Which crystal has a maximum zone-centre phonon frequency without LO shift of 197.2 cm⁻¹, within 20.0 cm⁻¹? There are 12 crystals that contain gold to choose from. We calculate the maximum zone-centre phonon frequency without LO shift for one at a time, with SevenNet-l3i5 in SevenNet.

From earlier calculations, each candidate has a known volume per atom. The table gives them.

```
candidate            volume per atom (Å³)
Ga2CuAuSe4 (I-4)                    24.11
Ni2CuAuSn4 (P2/m)                   19.35
MgAu4Ge (P-6m2)                     18.18
Mn2Ni4AuSi (R-3m)                   12.45
Li2Au3H6 (C2/m)                     12.57
Sr2CuAuO4 (C2/m)                    15.74
NaAu2 (cubic Laves)                 21.03
YCu4Au (F-43m)                      15.12
Mg2Zn2AgAu (P-6m2)                  17.93
GaAuO3 (C2/c)                       12.71
InAuPdSn (P3m1)                     22.08
Ni3Au (R-3m)                        13.16
```

To choose, we look at earlier results for crystals that contain gold. There, a lower maximum zone-centre phonon frequency without LO shift mostly goes with a larger volume per atom.

We start with GaAuO3. The result is 599.9 cm⁻¹. This is too high. So we pick a crystal with a larger volume per atom: Sr2CuAuO4, with 15.74 Å³. It gives 559.4 cm⁻¹. Too high. We move to a larger volume per atom and choose Ni2CuAuSn4 (19.35 Å³). This gives 223.8 cm⁻¹. A straight line through the last two results puts the target at a volume per atom of about 19.64 Å³. Of the crystals left, NaAu2 comes nearest, with 21.03 Å³. It gives 185.5 cm⁻¹. This crystal is the one we were looking for.